The question is which of 12 crystals of the CsCl type has a lattice parameter a of 3.1974 Å, within 0.0300 Å. The lattice parameter a is calculated with PBE+D3(BJ) in VASP, one candidate at a time.

For all candidates, the mean atomic mass is known beforehand, as shown below.

\begin{tabular}{lr}
\hline
candidate & mean atomic mass (u) \\
\hline
CuPd & 85 \\
MgTl & 114 \\
TiCo & 53 \\
TiAl & 37 \\
ZnAu & 131 \\
ZnCu & 64 \\
ZnNi & 62 \\
AlFe & 41 \\
InRh & 109 \\
YHg & 145 \\
GaF & 44 \\
ScAg & 76 \\
\hline
\end{tabular}

Earlier results for crystals of the CsCl type show that those with a higher mean atomic mass mostly have a larger lattice parameter a, and this trend guided the choice.

The initial candidate, YHg, has a calculated lattice parameter a of 3.6787 Å. Too high a value calls for a lower mean atomic mass, so CuPd, with 85 u, follows and gives 2.9693 Å. A straight line through the last two results puts the target at a mean atomic mass of about 104 u. Of the remaining candidates, InRh comes closest with 109 u, and it gives 3.2015 Å. After three runs, InRh gives 3.2015 Å, which satisfies the target.